## Finding the strain along [0001] under uniaxial stress that gives Pt2Te3 (R-3m) a chosen volume per atom

Target: a volume per atom of 23.60 Å³ for Pt2Te3 (R-3m), within 0.03 Å³. The setting to vary is the strain along [0001] under uniaxial stress. All runs use PBE+D3(BJ) in VASP 6.6.1. Settings are fixed in advance. They are 0, +1.2, +2.4 and +3.6 %, and runs are possible at these only.

A first calculation at 0 % gives 23.28 Å³. So far the result is too low. Since stretching a crystal usually gives it more volume, the search moves to +1.2 %. That run gives 23.45 Å³. A linear estimate from the last two runs points to about +2.3 %. The closest setting that can be used is +2.4 %. The result there is 23.61 Å³. That is close enough to 23.60 Å³. No further runs are needed.

The following table gathers every run from the text. Each appears in the order it was made.

| strain (%) | volume per atom (Å³) |
|---|---|
| 0 | 23.28 |
| 1.2 | 23.45 |
| 2.4 | 23.61 |